Matching a wanted volume per atom within crystals of space group I-4m2

The goal is a volume per atom of 15.022 Å³, with a tolerance of 0.700 Å³. We go through 15 crystals of space group I-4m2 one at a time and calculate the volume per atom with PBE in SIESTA. We already know the mean atomic mass of each candidate. The values follow.

| candidate | mean atomic mass (u) |
|---|---|
| LaNbSi2O8 | 35 |
| LaSiGe | 80 |
| CrMoC | 53 |
| ZnHg4S5 | 103 |
| GaSi | 49 |
| AlIn2AsP2 | 66 |
| In5As2P3 | 82 |
| Zr2HfAlN4 | 55 |
| TaAl2Ni | 73 |
| TaAlO4 | 45 |
| SnPb | 163 |
| LaGa2FePt | 106 |
| GeSb2S4 | 63 |
| Lu2ScInN4 | 71 |
| ScTaO4 | 48 |

The search draws on earlier results for crystals of space group I-4m2, which show that a higher mean atomic mass mostly comes with a larger volume per atom.

The search begins with Lu2ScInN4. Its volume per atom comes out at 13.085 Å³.

The result lies below the target. We move to a higher mean atomic mass and take LaSiGe (80 u), which yields 23.350 Å³.

The last two results suggest, by a linear estimate, a mean atomic mass of about 73 u, so the next candidate is TaAl2Ni (73 u). Its result is 14.805 Å³.

This meets the target of 15.022 Å³, and the search stops after three runs.